For Ga2CuSiN4 (P-6m2), the biaxial strain in the (0001) plane is varied until the volume per atom comes to 10.592 Å³ within 0.010 Å³. Runs use VASP with PBEsol. Calculations can be run at 0, +0.75, +1.5 and +2.25 % and at no other settings.

Run 1 at +0.75 %: 10.395 Å³.

With the value too low, the search moves toward +2.25 % because stretching a crystal usually gives it more volume. That run gives 10.595 Å³. The result lies within the tolerance of the target, and the search stops after two runs.